**Biaxial strain in the (10-10) plane and the volume per atom of AlAgO2 (R-3m)**

The biaxial strain in the (10-10) plane is sought at which the volume per atom of AlAgO2 (R-3m) comes to 11.095 Å³, to within 0.020 Å³. Runs use PET-OMAD-S with UPET 0.3.1. The answer is limited to the computed settings, which are 0, +0.8, +1.6 and +2.4 %.

The search begins at 0 % with a result of 10.969 Å³. The current result is too low, and stretching a crystal usually gives it more volume. The search therefore moves to +0.8 %. This gives 11.101 Å³. This value is close enough to 11.095 Å³, so no further runs are needed. Total: two runs. Interpolation between the runs puts the exact value of 11.095 Å³ at about +0.764 %.